**Search for a target density among crystals that contain oxygen**

Among 9 crystals that contain oxygen, a crystal with a density of 4.66 g/cm³, within 0.09 g/cm³, is sought. Candidates are calculated one after another with PET-OMat-S, using UPET.

The table below gives the known mean atomic mass of every candidate.

| candidate | structure | mean atomic mass (u) |
|---|---|---|
| AlGaO3 | Cm | 28.9 |
| LiNiO2 | C2/m | 24.4 |
| FeRuSb2O6 | C2/m | 49.6 |
| BaCoSeO | Cmcm | 72.8 |
| GaIn3O6 | R3 | 51.0 |
| TaNbGeO6 | P4_2nm | 49.2 |
| Ba2FeMoO6 | Fm-3m | 52.2 |
| HfO2 | fluorite | 70.2 |
| Li4GeO4 | P-1 | 18.3 |

The choice of the next candidate is guided by earlier results for crystals that contain oxygen, in which a higher mean atomic mass is mostly accompanied by a higher density. The first candidate is HfO2, with a calculated density of 10.72 g/cm³. The result lies above the target. Moving to a lower mean atomic mass, the next candidate is Li4GeO4 (18.3 u), which gives 2.99 g/cm³. The straight line defined by the two most recent results reaches the target at a mean atomic mass near 29.5 u. Accordingly, AlGaO3 is calculated next, its mean atomic mass of 28.9 u being the closest among those left. The result is 4.66 g/cm³. This crystal is therefore the one sought, and the search ends here.